To find the biaxial strain in the (100) plane at which Bi2Sb4Te8Se (Cm) has a density of 6.82 g/cm³ (within 0.01 g/cm³), I did a series of PBE+D3(BJ) runs with VASP. The calculations can only be run at 0, +1.5, +3 and +4.5 %.

At 0 %, the starting point, the result was 7.01 g/cm³.

Because stretching a crystal usually lowers its density, a value that is too high tells you which side of the range to search. I therefore went to +3 % and got 6.82 g/cm³.

That falls within the tolerance, so no further runs were needed.